**MgHgS2 (P-4m2): finding the biaxial strain in the (001) plane that gives the wanted mean nearest-neighbour distance**

The task: find the biaxial strain in the (001) plane at which MgHgS2 (P-4m2) has a mean nearest-neighbour distance of 2.473 Å, within 0.001 Å. We use PET-MAD-S 1.6 in UPET 0.3.1 for each run. Only a fixed set of settings can be run: -3.6, -2.4, -1.2 and 0 %.

First run: at 0 %, we get 2.484 Å.
The last value was too high. Since stretching a crystal usually moves its atoms apart, the right move is toward −2.4 %. The result there is 2.473 Å.
That falls within the tolerance. We are done after two runs.